Goal of this workflow: a density of 7.200 g/cm³ (within 0.050 g/cm³) for CsInO2 (P6_3/mmc), reached by adjusting the pressure. Each run is a PBEsol calculation in VASP. Calculations are possible at 0, 4, 8 and 16 GPa, and at no other settings.

To begin, we calculate at 0 GPa. The result is 6.950 g/cm³. We know that pressure raises the density. With the current value too low, the workflow steps to 4 GPa and obtains 7.226 g/cm³. This is within the tolerance of the target, so the search stops here. For exactly 7.200 g/cm³, interpolation between the runs gives a setting of roughly 3.62 GPa.